### Determination of the pressure at which AlGaIn2O6 (R3) attains a given density

The question to be answered is at which pressure the density of AlGaIn2O6 (R3) reaches 6.47 g/cm³, within 0.01 g/cm³. It is answered by calculations with PBE+D3 in CP2K. It is assumed that runs are possible at 0, 2, 4, 6 and 8 GPa and at no other settings.

First, the calculation is carried out at 0 GPa. The result is 6.27 g/cm³.

The next setting is fixed by the observation that pressure raises the density. As the present value is too low, the run is made at 4 GPa. It gives 6.41 g/cm³.

A straight-line estimate from the last two runs gives approximately 5.7 GPa. The nearest possible setting, 6 GPa, is taken, and a value of 6.47 g/cm³ results.

With 6.47 g/cm³ at 6 GPa, the result lies within the tolerance, and the search is ended after three runs.